At what biaxial strain in the (0001) plane does the in-plane stress of WSe2 (P6_3/mmc) reach 1.106 GPa, within 0.200 GPa? Calculations with GFN1-xTB in tblite 0.8.0 were used to find out. Bear in mind that we can only look at -1, -0.5, +0.5 and +1 %, since those are the settings for which runs can be done here.

A first calculation at +1 % yields 1.955 GPa. The value so far is too high. Since more stretching needs more tensile stress, the next setting to try is -0.5 %, which gives -1.028 GPa.

A straight-line estimate through the last two runs lands at about +0.57 %. Since +0.5 % is the nearest available setting, that was run next, giving 0.993 GPa. The search is finished: the result lies within the tolerance, reached in three runs.

All runs mentioned so far are collected in the following table, in the order they were carried out.

| strain (%) | in-plane stress (GPa) |
|---|---|
| 1 | 1.955 |
| -0.5 | -1.028 |
| 0.5 | 0.993 |